The task is to find, among 11 crystals with the rock-salt structure, one whose maximum zone-centre phonon frequency without LO shift is 180.9 cm⁻¹ within 20.0 cm⁻¹. Candidates are calculated one by one with revTPSS, using VASP.

Earlier calculations give the mean nearest-neighbour distance of each candidate, as listed in the following table.

```
candidate  mean nearest-neighbour distance (Å)
PbS                                     2.9726
AgCl                                    2.7605
AlN                                     2.0278
LuTe                                    2.9916
BaO                                     2.7915
ScN                                     2.2575
CaO                                     2.4137
ZrN                                     2.2913
HfN                                     2.2554
LuS                                     2.6739
MgO                                     2.1133
```

Earlier results for crystals with the rock-salt structure show that those with a larger mean nearest-neighbour distance mostly have a lower maximum zone-centre phonon frequency without LO shift. This trend guides the choice of candidates.

A first calculation, for MgO, yields a maximum zone-centre phonon frequency without LO shift of 393.6 cm⁻¹. The result lies above the target. The next candidate therefore has a larger mean nearest-neighbour distance, namely LuS at 2.6739 Å, and gives 291.8 cm⁻¹. With the last value too high, PbS is taken next, as its mean nearest-neighbour distance (2.9726 Å) is larger. The calculation yields 77.4 cm⁻¹. According to a straight line through the two most recent results, the target corresponds to a mean nearest-neighbour distance of about 2.8284 Å. Of the crystals not yet calculated, BaO, with 2.7915 Å, lies nearest, and it gives 107.7 cm⁻¹. With the last value too low, AgCl is taken next, as its mean nearest-neighbour distance (2.7605 Å) is smaller. The calculation yields 118.1 cm⁻¹. In this case the search yields no crystal that meets the requirement. According to the calculations and the rule that directed the choice of candidates, the mean nearest-neighbour distance sought lies between 2.6739 Å and 2.7605 Å. None of the untried crystals has a value there. The closest of the results, 118.1 cm⁻¹, was obtained for AgCl in the course of five runs.